Target: an electron affinity of 3.685 eV, within 0.050 eV, among 8 films that contain scandium. Candidates are calculated sequentially with PBE in SIESTA. Structural relaxation was carried out separately, using LDA, before the properties were calculated. The candidates and their band gap, as found in earlier calculations, are as follows.

| candidate | crystal structure | film | band gap (eV) |
|---|---|---|---|
| Cs2NaScF6(110) | Fm-3m | 12.1 Å | 6.406 |
| ScInN2(110) | P4/mmm | 11.3 Å | 0.221 |
| Sc2AlIn3N6(010) | C2/m | 9.5 Å | 0.688 |
| ScAlO3(11-20) | R3c | 5.0 Å | 4.056 |
| ScInCdO4(11-20) | R3m | 5.1 Å | 1.505 |
| ScAlN2(11-20) | P-6m2 | 5.2 Å | 1.126 |
| Sc2InN3(100) | C2/m | 9.5 Å | 0.177 |
| ScZnAlO4(11-20) | R3m | 4.8 Å | 3.118 |

The search draws on a trend seen in earlier results for films that contain scandium, where a larger band gap mostly comes with a smaller electron affinity. First, ScAlO3(11-20) is calculated, giving 2.344 eV. As the value falls short of the target, a crystal with a smaller band gap is chosen next. This is Sc2AlIn3N6(010), at 0.688 eV, and the result is 3.094 eV. The last result is short of the target, so the search moves to Sc2InN3(100), which has a smaller band gap (0.177 eV). It returns 3.705 eV. This is the crystal the search was looking for, so it ends here.